SiC (zinc blende), mean nearest-neighbour distance. Want 1.9040 Å, within 0.0006 Å. Will scan biaxial strain in the (001) plane. PBE calculations in Quantum ESPRESSO. We can compute at -0.5, 0, +0.5 and +1 % and at no other settings.

Initial setting 0 %. Got 1.8957 Å. +1 % is next, because stretching a crystal usually moves its atoms apart and the value so far is too low. It gives 1.9041 Å. That is within the tolerance. We stop here. Interpolation puts exactly 1.9040 Å at roughly +0.988 %.